The lattice parameter a of Sc2O3 (R-3c) depends on the share of Sc replaced by Ga. We look for the setting that gives 4.997 Å, within 0.020 Å. Each run uses PBEsol in Quantum ESPRESSO 7.5. Our data set gives results at 0, 25, 50, 75 and 100 % only.

The first run, at 0 %, gives 5.312 Å. The first run used a setting at one end of the range and gave a value that is too high. Only settings on one side remain. The next run therefore uses 25 %, which gives 5.236 Å.

One step more in the same direction: 75 %. The result is 5.080 Å. The direction is right, the step too short. At 100 % the result is 5.005 Å. This meets the target of 4.997 Å. The search ends.